Screening crystals that contain silicon for a target band gap

We have 10 crystals that contain silicon and want one with a band gap of 5.063 eV, allowing 0.200 eV. Calculations with r2SCAN in VASP are made for one candidate at a time. The atomic positions and cell shapes come from an earlier relaxation with PBEsol.

The table below lists the mean atomic mass of each candidate, which is already known.

```
candidate	structure	mean atomic mass (u)
Si5Sn	P3m1	43.19
HfTi3Si8	C222	45.56
Fe3Co3Si2	R3m	50.06
CoIrSi2	P4/mmm	76.83
HfNiSi	half-Heusler	88.42
YAlSi2O7	C2	25.82
ZrSiGe2O8	C2	32.71
Co2PdPt3Si3	Amm2	99.31
Si3Ge2Sn	P3m1	58.04
Si5Ge	P3m1	35.51
```

For crystals that contain silicon, earlier results suggest that mean atomic mass and band gap mostly move in opposite directions. A candidate with a higher mean atomic mass is therefore likely to have a smaller band gap, and we choose accordingly.

The search opens with CoIrSi2. Its band gap is 0.000 eV. Since we are below the target, we choose a crystal with a lower mean atomic mass. YAlSi2O7, at 25.82 u, gives 5.633 eV. A straight line through the last two results puts the target at a mean atomic mass of about 30.98 u. Among the crystals left, ZrSiGe2O8 comes nearest, with 32.71 u, and it gives 5.102 eV. The search is finished, since this crystal comes close enough to 5.063 eV. It took three runs.